Searching crystals of two elements for a given maximum zone-centre phonon frequency without LO shift

The workflow calculates the maximum zone-centre phonon frequency without LO shift of 12 crystals of two elements, one at a time. It stops when a result lies within 10.00 cm⁻¹ of 482.64 cm⁻¹. The calculations use PET-MAD-S 1.6 in UPET. Earlier calculations give the mean nearest-neighbour distance for every candidate. They are listed below.

| candidate | structure | mean nearest-neighbour distance (Å) |
|---|---|---|
| Ga2Pt | antifluorite | 2.5757 |
| TiO2 | rutile | 1.9469 |
| Nb2Mo3 | C2/m | 2.7557 |
| Hg3P2 | Pn-3m | 2.7185 |
| BeCd2 | Amm2 | 2.5699 |
| Si7Ge5 | Cm | 2.3781 |
| ZnS | zinc blende | 2.3342 |
| Si9Ge5 | Cm | 2.3728 |
| Cd4Au | Ccce | 2.8174 |
| Au3Pt | Cu3Au type | 2.8944 |
| Ir2N | P6_3/mmc | 2.2278 |
| PdSe | NiAs type | 2.6502 |

For crystals of two elements, earlier results show a trend. Where the mean nearest-neighbour distance is larger, the maximum zone-centre phonon frequency without LO shift is mostly lower. The choice of candidates follows this trend.

1. The first calculation is for Au3Pt. The maximum zone-centre phonon frequency without LO shift is 145.91 cm⁻¹.
2. The value is too low. Si7Ge5 is calculated next, because its mean nearest-neighbour distance of 2.3781 Å is smaller. The result is 481.58 cm⁻¹.

The target of 482.64 cm⁻¹ is met by this crystal. The search stops after two runs.